For BN (zinc blende), the share of B replaced by Al is varied until the shear modulus comes within 10.0 GPa of 123.6 GPa, with each setting calculated in VASP 6.6.1 at the PBEsol level. No setting other than 0, 25, 50, 75 and 100 % can be used in a run.

The search is started at 75 %, where 145.5 GPa is found.

Because a single run gives no indication of how the setting should be changed to lower the value, a second run is performed at 100 %. The result is 119.7 GPa.

The search therefore ends, the target of 123.6 GPa having been reached within the tolerance after two runs.

Interpolating between the calculated points, the setting for exactly 123.6 GPa is estimated to be about 96.2 %.